# Which of the crystals that contain gallium reaches the wanted minimum direct gap?

We calculate the minimum direct gap of 8 crystals that contain gallium one by one with r2SCAN in VASP until one reaches 3.396 eV within 0.090 eV. All structures have already been relaxed with PBEsol, and we use them as they are.

Below, we list the mean atomic mass of each candidate, available before the search.

```
candidate          mean atomic mass (u)
GaInN2 (Cm)                        53.1
Ga2In4As3P3 (Cm)                   76.4
Y2AlGaO6 (Cm)                      37.1
GaInCu2O4 (P-3m1)                  47.0
MgGaInO4 (R3m)                     39.0
Ga2InBiO6 (P-3m1)                  55.9
MgGa2O4 (Imma)                     32.5
GaInO3 (R-3)                       46.5
```

Among crystals that contain gallium, a higher mean atomic mass mostly goes with a smaller minimum direct gap, according to earlier results. The search uses this to pick candidates. The search begins with Ga2InBiO6. Its minimum direct gap is 2.212 eV. The result is too low, so we move to a crystal with a lower mean atomic mass: GaInCu2O4, with 47.0 u. It gives 1.469 eV. Against the rule of thumb, GaInCu2O4 takes us further from the target. The mean atomic mass is clearly not all that counts, and we go on. To bring the value up, we take MgGa2O4, a crystal with a lower mean atomic mass of 32.5 u. The result is 3.399 eV. With this result the crystal matches 3.396 eV, and the search stops after three runs.